# Al2GaIn2Sb5 (Cm): setting the mean nearest-neighbour distance by varying the biaxial strain in the (001) plane

At which biaxial strain in the (001) plane does the mean nearest-neighbour distance of Al2GaIn2Sb5 (Cm) come to 2.6832 Å, within 0.0030 Å? This was determined from r2SCAN calculations in VASP 6.6.1. It should be kept in mind that calculations are possible at -4.5, -3, -1.5 and 0 % and at no other settings.

Starting at 0 %, the result is 2.7006 Å.

The value so far is too high. Since stretching a crystal usually moves its atoms apart, the next run uses -1.5 %, which gives 2.6846 Å. That lies within the tolerance, and no further runs were needed.